We look for the pressure that gives Ti2PtMoSi4 (Pm) a mean nearest-neighbour distance of 2.457 Å, to within 0.003 Å, using PBEsol in the unnamed plane-wave code. The only settings we can calculate are 0, 4, 8 and 16 GPa.

At 0 GPa the calculation returns 2.469 Å.

The current value is too high. Because pressure usually brings the atoms closer together, the search continues with 4 GPa and gets 2.457 Å.

This is within the tolerance, so the search stops here.